Calculations with PBE in Quantum ESPRESSO were run one candidate at a time to find which of 12 crystals that contain cadmium had a formation energy of −1.1333 eV/atom, within 0.0600 eV/atom.

The mean nearest-neighbour distance of each candidate was already known from earlier calculations and is listed below.

```
candidate    structure  mean nearest-neighbour distance (Å)
MgZn2Cd2Te5        R3m                                2.752
CdS           wurtzite                                2.569
Ca2MgCdF8         Pmm2                                2.265
MgCd7O8            R3m                                2.176
MgCd2Ag4Sn        R-3m                                2.883
Cd4SiSnO8        F-43m                                1.961
Be2CdGe2        P4/nmm                                2.490
Cd3TeSeS          P3m1                                2.660
Mg2Cd3S5           R3m                                2.506
MgZn2CdSe4       P-42m                                2.531
Cd2SiGeO6           R3                                1.913
Cd12Te2Se9S         Cm                                2.677
```

Earlier results for crystals that contain cadmium showed that those with a larger mean nearest-neighbour distance mostly had a higher formation energy, and this guided the choice of candidates.

1. The calculation for the first candidate, MgZn2CdSe4, gave −0.8053 eV/atom.
2. Because the last result was too high, Mg2Cd3S5, with a smaller mean nearest-neighbour distance of 2.506 Å, was calculated next and gave −0.9535 eV/atom.
3. That was too high, so a crystal with a smaller mean nearest-neighbour distance came next: Be2CdGe2, whose mean nearest-neighbour distance was 2.490 Å. It gave 0.2660 eV/atom.
4. Against expectation from the rule of thumb, the value for Be2CdGe2 moved away from the target, so other factors besides mean nearest-neighbour distance played a part. The search was continued. Since the value was too high, the next candidate had a smaller mean nearest-neighbour distance. This was Cd4SiSnO8, with a mean nearest-neighbour distance of 1.961 Å, and it gave −1.4268 eV/atom.
5. Since the value was too low, the next candidate had a larger mean nearest-neighbour distance. This was MgCd7O8, with a mean nearest-neighbour distance of 2.176 Å, and it gave −1.1634 eV/atom.

That result matched −1.1333 eV/atom within the tolerance, so the search stopped after five runs.